Goal: among 14 crystals of two elements, find one with a density of 10.353 g/cm³ within 0.300 g/cm³. The density is computed with MACE-MPA-0 in MACE 0.3.16 for one candidate after another.

The table below gives the known mean atomic mass of each candidate.

| candidate | structure | mean atomic mass (u) |
|---|---|---|
| Si7C | R3 | 26 |
| Co3Ag | I4/mmm | 71 |
| VMn3 | Cu3Au type | 54 |
| ZrMn2 | cubic Laves | 67 |
| W3Mo2 | C2/m | 149 |
| Ge9Sn | R3m | 77 |
| Ta5P6 | P6_3/mcm | 99 |
| TaP | I4_1md | 106 |
| CaGa6 | Pm-3m | 65 |
| Zr2Rh | I4/mcm | 95 |
| Ti3In | P6_3/mmc | 65 |
| Al3Pd2 | P-3m1 | 59 |
| In2Fe | Fmmm | 95 |
| VMo | Cmmm | 73 |

For crystals of two elements, earlier results link a higher mean atomic mass to a higher density in most cases. That guided which candidate I took. The first candidate is CaGa6, with a density of 3.547 g/cm³. The value lies below the target, which points to a higher mean atomic mass. The next candidate is W3Mo2, with 149 u, and it yields 15.537 g/cm³. From the last two runs, a straight line reaches the target at a mean atomic mass of about 113 u. I took TaP (106 u), the nearest one left, and got 11.350 g/cm³. Since the result is above the target, I picked a crystal with a lower mean atomic mass: Ta5P6, at 99 u. It gives 10.154 g/cm³. This crystal meets the criterion, so I stopped after four runs.